We seek the biaxial strain in the (0001) plane at which Ti3WC4 (R-3m) has an in-plane stress of −6.4 GPa, to within 1.0 GPa, and we use PBEsol in VASP to find it. Our calculations admit no settings other than -2, -1, +1 and +2 %.

We begin at −2 % and obtain −13.2 GPa. The value so far is too low. Since more stretching needs more tensile stress, the next run moves to −1 %, which gives −6.4 GPa. This meets the target −6.4 GPa within the tolerance and ends the search after two runs.